# Finding the strain along [100] under uniaxial stress that gives Sr2TiSnO6 (P4/mmm) a target volume per atom

Using MACE-MPA-0 in MACE, we seek the strain along [100] under uniaxial stress for which the volume per atom of Sr2TiSnO6 (P4/mmm) comes to 13.01 Å³, allowing a tolerance of 0.01 Å³. Because the runs could be performed only at -0.5, 0, +0.5 and +1 %, the search for the wanted value is restricted to these settings.

The first run, at +1 %, gives 13.08 Å³.

The value so far was too high. Because stretching a crystal usually gives it more volume, the next run used +0.5 %, which gave 13.04 Å³.

Drawing a straight line through the last two results places the target near +0.13 %. The run at 0 %, the nearest possible setting, gives 13.01 Å³.

That is close enough to the target of 13.01 Å³, and the search is complete after three runs.